Matching a set band gap within crystals that contain indium

For 10 crystals that contain indium, the question is which one has a band gap of 1.523 eV, give or take 0.060 eV. The band gap of each candidate is calculated in turn with PBE in ABINIT. All structures were first relaxed with PBEsol, and these relaxed structures were used here. Known values of mean atomic mass for all candidates are listed here.

| candidate | structure | mean atomic mass (u) |
|---|---|---|
| YInN2 | P-3m1 | 57.94 |
| MgZn2In2O6 | R3m | 43.70 |
| Sc2AlIn2N5 | Imm2 | 41.66 |
| Sr2InTlHg4 | R-3m | 162.10 |
| AlGa2InO6 | P-3m1 | 37.72 |
| NaLiIn2Te4 | I422 | 96.25 |
| YSc2InN4 | I-4m2 | 43.71 |
| In2Te5 | I4/m | 123.95 |
| GaIn2As2P | P3m1 | 80.03 |
| LiInTe2 | I4/mcm | 94.24 |

Within crystals that contain indium, earlier results point to a smaller band gap for those with a higher mean atomic mass, in most cases. This serves as a guide in the search.

For YSc2InN4, the first candidate, the result is 0.757 eV.

Too low. The search turns to AlGa2InO6, whose mean atomic mass of 37.72 u is lower, and finds 2.270 eV.

Too high. The search turns to MgZn2In2O6, whose mean atomic mass of 43.70 u is higher, and finds 0.994 eV.

Since the value is below the target, a candidate with a lower mean atomic mass is chosen: Sc2AlIn2N5, at 41.66 u. Its result is 1.531 eV.

This is the crystal that was looked for, so the search ends here.